**Worked example: tuning the maximum zone-centre phonon frequency without LO shift of Cd (hcp) through the strain along [0001] under uniaxial stress**

The task in this exercise is to find the strain along [0001] under uniaxial stress that brings the maximum zone-centre phonon frequency without LO shift of Cd (hcp) to 78 cm⁻¹, to within 1 cm⁻¹, using r2SCAN as implemented in the unnamed code. Calculations are available only at the following settings: -0.8, 0, +0.8 and +1.6 %.

We begin at 0 % and obtain 84 cm⁻¹. One run cannot show whether to increase or decrease the setting, and the value is too high. At -0.8 % we obtain 87 cm⁻¹. Next, a straight line through the two latest points suggests about +1.60 %. The nearest available choice, +1.6 %, yields 78 cm⁻¹. Here the result meets the target within the tolerance, and the search is complete after three runs.

Below, the runs just described are set out in the order they were performed.

```
strain (%)  max. phonon at Γ, no LO shift (cm⁻¹)
0                                             84
-0.8                                          87
1.6                                           78
```